### Finding the biaxial strain in the (0001) plane that gives WMoO4 (P-6m2) a chosen volume per atom

We want to find the biaxial strain in the (0001) plane at which WMoO4 (P-6m2) has a volume per atom of 11.88 Å³, give or take 0.03 Å³. To get there we run PBE+D3(BJ) calculations in VASP 6.6.1. The settings we can run are -1, 0, +1 and +2 %, and those are the only ones available to us.

We begin at 0 %, which gives 11.50 Å³.

The result is too low. It helps to recall that stretching a crystal usually gives it more volume. Following that, we try +1 %, which gives 11.69 Å³.

A straight line through the two most recent points crosses the target at about +2.0 %. Running at the nearest setting, +2 %, gives 11.88 Å³.

That falls within the tolerance, so we are done.